At which biaxial strain in the (001) plane does the mean nearest-neighbour distance of Ni2Pd2Si3Ge (Pm) reach 2.341 Å, within 0.001 Å? We answer this with PBEsol calculations in VASP. The choice is limited to -0.75, 0, +0.75 and +1.5 %, the only settings at which runs can be made.

Start with 0 %: the result is 2.345 Å.

So far the result is too high. We know that stretching a crystal usually moves its atoms apart, so we move to -0.75 % and get 2.342 Å. The result is within the tolerance, so no more runs are needed. The search took two runs.